Finding a crystal with a wanted effective hole mass among crystals that contain oxygen

In this example, the question is which of 11 crystals that contain oxygen has an effective hole mass of 0.863 mₑ, within 0.090 mₑ. We calculate the effective hole mass for one candidate at a time, using PBEsol in VASP 6.6.1. Since the band gap of each candidate was calculated earlier, we can list it right away:

| candidate | structure | band gap (eV) |
|---|---|---|
| ZrHfGe2O6 | P4mm | 1.393 |
| TiSnO3 | P2_1/m | 1.977 |
| Sr2PdTeO6 | I4/m | 0.912 |
| Hf2SiSnO8 | Cmm2 | 2.869 |
| Ba2Ti3PbO9 | Cmm2 | 1.831 |
| Mg4SiSnO8 | P3m1 | 2.928 |
| Zn2SiO4 | I-42d | 2.715 |
| Ca2TaBiO6 | C2/m | 2.248 |
| TaNbH2O6 | R3 | 2.241 |
| Sr2Ca2As2O | Cmm2 | 1.114 |
| Ca6SnO8 | Fm-3m | 3.250 |

Earlier results for crystals that contain oxygen show that those with a larger band gap mostly have a larger effective hole mass. We can use this to guide the choice.

First on the list is Sr2Ca2As2O, which gives an effective hole mass of 0.340 mₑ. This is too low, so a crystal with a larger band gap is taken next: ZrHfGe2O6, with 1.393 eV. It gives 0.712 mₑ. That falls short, so the next candidate is Ba2Ti3PbO9, with a larger band gap of 1.831 eV. Its result is 0.818 mₑ. That value is close enough to the target of 0.863 mₑ, and this crystal is the one the search was after. It took three runs.